For Al4GaSb5 (Cm), the volume per atom depends on the biaxial strain in the (100) plane. Using PBE in VASP, we search for the biaxial strain in the (100) plane that gives 29.2 Å³, within 0.1 Å³. Consider only -2.4, -1.2, 0, +1.2 and +2.4 %, since runs at any other setting are not possible here.

Start with 0 %. The result is 30.2 Å³.

With the value too high, the next setting is chosen on the side indicated by the fact that stretching a crystal usually gives it more volume. This is -2.4 %, and the result is 29.2 Å³.

Since this agrees with the target 29.2 Å³ within the tolerance, the search stops here.